We look for a crystal with an effective electron mass of 0.195 mₑ, within 0.020 mₑ, among 9 crystals of space group I-42m. Each candidate is calculated separately with PBEsol, using SIESTA 5.4.2. All crystals were first relaxed with PBE, and the calculations were then performed on the relaxed structures. Earlier calculations provide the band gap for every candidate. These values are collected in the following table.

<table>
<tr><th>candidate</th><th>band gap (eV)</th></tr>
<tr><td>Hf3TiO8</td><td>3.3</td></tr>
<tr><td>LaAl2BiO6</td><td>2.4</td></tr>
<tr><td>Zr3HfS8</td><td>0.8</td></tr>
<tr><td>Zr3HfSe8</td><td>0.5</td></tr>
<tr><td>ZrHf3O8</td><td>4.3</td></tr>
<tr><td>Hf3SnO8</td><td>3.5</td></tr>
<tr><td>Mn2InCuTe4</td><td>0.8</td></tr>
<tr><td>SrCaHf2O6</td><td>4.1</td></tr>
<tr><td>LaLuAl2O6</td><td>3.8</td></tr>
</table>

In earlier results for crystals of space group I-42m, candidates with a larger band gap have mostly had a larger effective electron mass. This is used here to narrow the choice. The first candidate is Hf3TiO8, and its effective electron mass comes out as 2.857 mₑ. Since the last result is too high, Zr3HfS8 is chosen next for its smaller band gap of 0.8 eV. The calculation gives 0.243 mₑ. As the result exceeds the target, we turn to a crystal with a smaller band gap, namely Zr3HfSe8 (0.5 eV), which yields 0.197 mₑ. Its result matches the target of 0.195 mₑ within the tolerance, so the search stops after three runs with this crystal.